### Locating the biaxial strain in the (001) plane at which ZnGa2Se4 (I-4) attains a given minimum direct gap

At what biaxial strain in the (001) plane does the minimum direct gap of ZnGa2Se4 (I-4) reach 2.11 eV, within 0.01 eV? We answer this with HSE06@PBE calculations in GPAW. The geometries were taken from a preceding relaxation with PBE. Runs are limited to 0, +1, +2 and +3 %, and no intermediate settings are available.

The first run, at 0 %, gives 2.21 eV. At the extreme setting used first, the value was too high. Settings on one side are therefore the only ones left, and +2 % was tried next. It gave 2.11 eV. With this, the target of 2.11 eV is met within the tolerance, and the search stops here.